The aim is to find the pressure at which ReMo3S8 (Imm2) has a lattice parameter a of 3.1059 Å, to within 0.0010 Å. I use PBE+D3(BJ) in VASP. Runs are available at 0, 1, 2 and 3 GPa and at no other settings.

I start at 2 GPa and obtain 3.1149 Å. My current result is too high, and pressure usually shortens the lattice parameters. I therefore chose 3 GPa and obtained 3.1061 Å. This result lies within the tolerance of the target, and I stop after two runs.